The question is which of 16 crystals of space group R3m that contain sulfur has a minimum optical phonon frequency of 292 cm⁻¹, within 10 cm⁻¹. The minimum optical phonon frequency is calculated with PBE+D3(BJ) in VASP 6.6.1, one candidate at a time.

For each candidate the bulk modulus is already known from earlier calculations, and these values are collected in the following table.

| candidate | bulk modulus (GPa) |
|---|---|
| WSeS | 62 |
| BiAsTe2S | 41 |
| Bi2Sb2Te3S3 | 40 |
| BiPTe2S | 42 |
| CdSnS2 | 26 |
| ScBiTe2S | 45 |
| MoTeS | 60 |
| CeZrS2O2 | 51 |
| Sb2Te2S | 42 |
| Ga2SeS | 33 |
| WS2 | 66 |
| MoS2 | 63 |
| InS | 30 |
| Al2SeS | 33 |
| WTeS | 61 |
| BiSbS3 | 38 |

Among crystals of space group R3m that contain sulfur, a higher bulk modulus has generally gone together with a higher minimum optical phonon frequency in earlier results, which helps to decide which candidate to try.

The calculation for Bi2Sb2Te3S3, the first candidate, yields a minimum optical phonon frequency of 21 cm⁻¹. To bring the result up, a crystal with a higher bulk modulus is needed, and WS2, with a bulk modulus of 66 GPa, gives 296 cm⁻¹. The value is close enough to the target of 292 cm⁻¹, so the search ends with this crystal.